**Finding the pressure for a target change in volume per atom in CoPt2RuSi4 (Pm)**

This search concerns CoPt2RuSi4 (Pm) and its change in volume per atom. The target is -1.3 %, with a tolerance of 0.1 %. The setting to vary is the pressure, and the runs use MACE-MPA-0 in MACE 0.3.16. Calculations are available only at 1.5, 3, 4.5 and 6 GPa.

At 6 GPa, the first run gives -2.9 %. The first run was made at a setting at one end of the range, and its value was too low, so only settings on one side remain. The next run therefore uses 3 GPa, which gives -1.5 %. The last step helped but did not go far enough. The next run, at 1.5 GPa, goes further. It gives -0.8 %. Settings 1.5 GPa and 3 GPa sit next to each other in the range. Their results bracket the target of -1.3 %. Yet both are outside the tolerance. We report 3 GPa as the closest, with -1.5 %. A linear estimate between them gives about 2.6 GPa.